Sought is the one among 16 point defects in crystals that contain titanium whose change in volume per atom equals 5.15 % within 0.20 %. Each candidate is calculated in turn with rev-vdW-DF2 using VASP.

Earlier calculations give the following values of distance to the site's neighbours for the candidates.

| candidate | crystal structure | defect | mean distance to neighbours (Å) |
|---|---|---|---|
| TiNb2C3 | P-3m1 | 16.7% N | 2.23 |
| TiMoSe2S2 | P3m1 | P-doped, cell of 24 atoms | 2.44 |
| TiMoTe2Se2 | P3m1 | 12.5% I | 2.76 |
| Ti | hcp | 5.56% Sr | 3.05 |
| Ti2TeSe3 | P3m1 | I-doped, cell of 24 atoms | 2.82 |
| TiSn2S6 | P-3m1 | Zr-doped, cell of 36 atoms | 2.57 |
| HfTiS4 | P3m1 | In-doped, cell of 24 atoms | 2.61 |
| TiMoSe4 | P-6m2 | V-doped, cell of 24 atoms | 2.51 |
| TiMoTe3Se | P3m1 | P-doped, cell of 24 atoms | 2.40 |
| TiMoTeS3 | P3m1 | Sb-doped, cell of 24 atoms | 2.50 |
| Ti2SnS6 | P-31m | Bi-doped, cell of 27 atoms | 2.70 |
| TiPtTe2Se2 | P-3m1 | 25% Br | 2.69 |
| TiTe2 | CdI2 type | V-doped, cell of 27 atoms | 2.74 |
| Hf2TiS6 | P-3m1 | 12.5% In | 2.61 |
| TiMoS4 | P-6m2 | Sb-doped, cell of 24 atoms | 2.58 |
| TiMo3S8 | P-6m2 | 16.7% Nb | 2.46 |

Among point defects in crystals that contain titanium, a larger distance to the site's neighbours has mostly gone with a larger change in volume per atom in earlier results, and the search uses this as a guide. First comes Sb-doped TiMoTeS3, whose change in volume per atom comes out as 2.00 %. For I-doped Ti2TeSe3, chosen for its larger distance to the site's neighbours of 2.82 Å after a result that was too low, the calculation gives 2.27 %. Too low. Moving to a larger distance to the site's neighbours, the next choice is Ti with 5.56% Sr (3.05 Å), which yields 5.18 %. With this crystal found, the search is complete after three runs.